## Setting biaxial strain in the (001) plane for a target mean nearest-neighbour distance in SiGeO4 (Cmmm)

Which biaxial strain in the (001) plane gives SiGeO4 (Cmmm) a mean nearest-neighbour distance of 1.813 Å? The tolerance is 0.001 Å. Runs with LDA in SIESTA 5.4.2 settle this. Each run must use one of the settings -1, 0, +1 and +2 %.

A first calculation at +1 % yields 1.807 Å.

The value so far is too low. It is known that stretching a crystal usually moves its atoms apart. The next setting is chosen on the side this points to. That setting is +2 %. It gives 1.813 Å.

This lies within the tolerance, and the search ends.